Among 16 crystals that contain hafnium, one with a formation energy of -3.2628 eV/atom to within 0.1000 eV/atom is sought. Each candidate in turn is calculated with MACE-MPA-0 in MACE.

The mean nearest-neighbour distance of every candidate is known from previous calculations and is collected in the following table.

```
candidate    structure  mean nearest-neighbour distance (Å)
HfTiS4            Cmmm                                2.445
HfSn2O6          P-3m1                                2.192
HfNbO4           P-4m2                                2.059
HfSi2O6           C2/c                                1.673
Mg7Hf            Fm-3m                                3.176
HfTiPb2O6         I4mm                                2.072
HfSi4C5            I-4                                1.933
Sr2ZrHfO6         Pmma                                2.185
HfTi3Ni4Si4      P-43m                                2.414
Zr2HfPb3O9        Cmmm                                2.210
HfNb2N3          P-3m1                                2.215
HfVMn2         Heusler                                2.610
Zr4Hf3Ge          Pmm2                                3.007
Hf2TiNbO8        P-4m2                                2.011
ZrHf2SiO8        P-4m2                                1.976
La2HfZnO6        Fm-3m                                2.195
```

Earlier results for crystals that contain hafnium show that those with a larger mean nearest-neighbour distance mostly have a higher formation energy. This relation guides the choice among the candidates. The search starts with HfSi4C5, which gives -0.0857 eV/atom. The result is too high. The next candidate therefore has a smaller mean nearest-neighbour distance: HfSi2O6, at 1.673 Å, which gives -3.2030 eV/atom. The result agrees with -3.2628 eV/atom within the tolerance, which identifies this crystal as the one sought.